The question in this section is which of 14 crystals that contain silicon has an effective hole mass of 0.89 mₑ, to within 0.10 mₑ. The effective hole mass was calculated one candidate at a time with PBEsol in Quantum ESPRESSO 7.5.

Values of the minimum direct gap from earlier calculations are available for all the candidates and are listed in the table.

```
candidate              minimum direct gap (eV)
Ba3NbGa3Si2O14 (P321)                     3.65
ZnSiAs2 (I-42d)                           1.03
MgSiAsP (I2_12_12_1)                      1.08
SiO2 (Ama2)                               5.71
HfSiO4 (R-3m)                             1.72
ZrSi2GeO8 (Cmm2)                          2.44
Si9Ge (I-4)                               1.13
BeAg2SiO4 (Pc)                            1.15
Cd4SiGeO8 (P2/m)                          0.81
ZrSiO4 (P2_1)                             2.39
Si5Ge9 (R3m)                              0.54
ZrHfSi2O8 (Immm)                          1.61
Si9Ge (I-4m2)                             0.41
SiGe (P-3m1)                              0.61
```

Previous results indicate that, for crystals that contain silicon, those with a larger minimum direct gap tend to have a larger effective hole mass as well. I used this to select the candidates.

I began with Si9Ge (I-4m2), which gives 0.21 mₑ.

The result falls short of the target, so Si9Ge (I-4) was chosen for its larger minimum direct gap (1.13 eV). It gives 0.21 mₑ.

As this is too low, a crystal with a larger minimum direct gap was needed, and HfSiO4, at 1.72 eV, gives 0.93 mₑ.

The result is within the tolerance of the target, which means this is the crystal being looked for. The search took three runs.